## Search among crystals that contain arsenic for a given band gap

A band gap of 0.67 eV, with a tolerance of 0.05 eV, is to be found among 12 crystals that contain arsenic. Each candidate is calculated separately with PBEsol in CP2K. Geometries were taken from a previous relaxation with LDA. The following table lists the mean atomic mass of the candidates, which is known beforehand.

```
candidate   structure  mean atomic mass (u)
HfTiOs2As2       Amm2                   126
Al3As2P         I-4m2                    44
Ba2SbAsS6       Fm-3m                    66
AlGa4As3P2        R3m                    59
Ga2AsP           P3m1                    61
NbAs2            C2/m                    81
RbKRe4As4        C2/m                   117
AlGaInAs3        Pmm2                    73
Al2Ga2As3P        R3m                    56
Al3Sb2As         Imm2                    67
AlGaInAs3          Cm                    73
AlGaInAs3      Pmn2_1                    73
```

For crystals that contain arsenic, earlier results show that a higher mean atomic mass mostly goes with a smaller band gap. This was used to guide the choice.

AlGaInAs3 (Pmn2_1) was calculated first and gives 0.59 eV. Too low a value is obtained, so the search moves to a lower mean atomic mass. Ba2SbAsS6, at 66 u, gives 0.00 eV. For Ba2SbAsS6, the result went the wrong way despite its mean atomic mass. Other factors besides mean atomic mass clearly play a part, so further candidates are calculated. To bring the result up, Al3As2P was tried, having a lower mean atomic mass of 44 u. It gives 1.29 eV. A linear estimate from the last two results places the target near a mean atomic mass of 55 u. The closest remaining candidate is Al2Ga2As3P, at 56 u, which gives 1.17 eV. Too high a value is obtained, so the search moves to a higher mean atomic mass. Ga2AsP, at 61 u, gives 0.64 eV. With the target of 0.67 eV matched within tolerance, the search ends at this crystal after five runs.